### Which pressure brings the Debye temperature of BeO (wurtzite) to a set value?

You vary the pressure for BeO (wurtzite) until its Debye temperature comes to 1236.43 K within 1.00 K. The calculations run in Quantum ESPRESSO with PBEsol. You can run the calculation only at 0, 3, 6 and 12 GPa.

A first calculation at 12 GPa gives 1264.61 K. The first value is too high, and the setting behind it already lies at the edge of the range. The remaining candidates all lie on one side, and 6 GPa comes next. It yields 1252.22 K. From a linear estimate, the target lies at about -1.6 GPa. You run the nearest setting, 0 GPa, which gives 1237.09 K. That meets the target within the tolerance. The search ends here, after three runs.